## Reaching a wanted density in InSe (P6_3/mmc): a scan of the biaxial strain in the (0001) plane

The aim is to find the biaxial strain in the (0001) plane at which the density of InSe (P6_3/mmc) reaches 5.73 g/cm³, within 0.02 g/cm³. Calculations with r2SCAN+D3(BJ)-ATM in the unnamed code are used to answer this. The choice is limited to -4.5, -3, -1.5 and 0 %, because runs were possible only at these settings.

The first run, at 0 %, gives 5.39 g/cm³.
Up to this point the value was too low. It is known that stretching a crystal usually lowers its density, so the search moved to -1.5 % and obtained 5.50 g/cm³.
A linear estimate based on the last two runs points to about -4.6 %. We therefore run at -4.5 %, the closest available setting, and obtain 5.74 g/cm³.
This is within the tolerance, so the search ended after three runs.